### Which strain along [001] under uniaxial stress gives Sr2HfMnO6 (P4/mmm) the density we want

For Sr2HfMnO6 (P4/mmm), I searched for the strain along [001] under uniaxial stress that gives a density of 6.46 g/cm³, within 0.01 g/cm³. The runs used PET-OMat-S in UPET. The settings available to me are -3, -2, -1 and 0 %, and nothing in between.

The first run, at 0 %, gives 6.42 g/cm³. Right now the value is too low. Since stretching a crystal usually lowers its density, I moved to -1 %. The value there is 6.46 g/cm³. That is close enough to the target of 6.46 g/cm³, and I stopped there.